To find the biaxial strain in the (111) plane at which the phonon-limited electron mobility at 300 K normal to the strained plane of CdTe (zinc blende) comes to 1173.76 cm²/(V s) within 2.00 cm²/(V s), we ran r2SCAN calculations in VASP. The mobility also draws on other calculations: HSE06 bands from VASP, and GGA electron–phonon couplings from Quantum ESPRESSO. Runs were only possible at -2, -1, 0, +1 and +2 %.

The search began at -1 %. The result was 1237.67 cm²/(V s). Too high. With only one point the direction was unclear, so we ran a second calculation at 0 %, which gave 1178.60 cm²/(V s). The last step went the right way but not far enough, so the next run was at +1 %, further on. It gave 1174.10 cm²/(V s). It lay within the tolerance, and the search stopped there.